The goal is the share of B replaced by C that brings the lattice parameter a of FeCoB (Fmmm) to 4.196 Å, within 0.004 Å. We calculate with PBE in VASP 6.6.1. The data set contains runs at 0, 8.33, 12.5 and 25 % only.

The first run, at 12.5 %, gives 4.218 Å. Too high, but one run leaves the direction unknown. We therefore run at 25 %, which yields 4.237 Å. Since the result moves away from the target, the next run goes to 0 %, on the other side. It gives 4.185 Å. A straight line through the two latest runs hits the target at roughly 5.3 %. At 8.33 %, the nearest available setting, the result is 4.205 Å. The search ends without a match. The target of 4.196 Å lies between the results for the neighbouring settings 0 % and 8.33 %, yet both miss the tolerance. Of the two, 8.33 % comes closest with 4.205 Å. Linear interpolation puts the target at roughly 4.6 %.